Calculations with PBE in GPAW were used to find the share of S replaced by Se at which HfS2 (single layer) has a mean nearest-neighbour distance of 2.628 Å, within 0.007 Å. The settings at which runs are possible are limited to 0, 12.5, 62.5, 75 and 100 %.

At 0 %, the first run gave 2.557 Å.

Since the first run already used an extreme setting and its value came out too low, the search could only continue in one direction. The next run was made at 12.5 %, which gave 2.564 Å.

This moved toward the target but not far enough, and the next run was made further on, at 75 %. It gave 2.632 Å.

The target of 2.628 Å is met within the tolerance, so no further runs were needed.

From interpolation between the runs, about 71.3 % would be needed for exactly 2.628 Å.

The table below gives every run mentioned above, in the sequence in which it was carried out.

```
share replaced (%),mean nearest-neighbour distance (Å)
0,2.557
12.5,2.564
75,2.632
```